Which of the crystals of space group P-3m1 has the wanted shear modulus?

Which of 12 crystals of space group P-3m1 has a shear modulus of 198.3 GPa, within 4.0 GPa? We calculate the shear modulus for one candidate at a time with LDA in VASP 6.6.1. For reference, the following table lists the volume per atom of each candidate, taken from earlier calculations.

```
candidate,volume per atom (Å³)
Si2SeS3,18.4
Na2PdC2,17.0
MgBe2P2,13.8
Mg2ZnO3,9.2
ScAlCu2O4,11.0
ScGaCu2O4,11.4
HfTi2CN2,10.1
BaCa2As2,31.0
Y3Mg2Tl,25.2
BaCa2Bi2,38.1
Be2CuAs2,13.7
BaCa2Sb2,36.6
```

The choice is guided by earlier results for crystals of space group P-3m1: those whose volume per atom is larger mostly have a shear modulus that is lower.

1. The first candidate is ScGaCu2O4, with a shear modulus of 53.1 GPa.
2. Since the result is below the target, the next candidate should have a smaller volume per atom. We pick HfTi2CN2 (10.1 Å³), which gives 195.7 GPa.

This crystal fits the target of 198.3 GPa, which ends the search.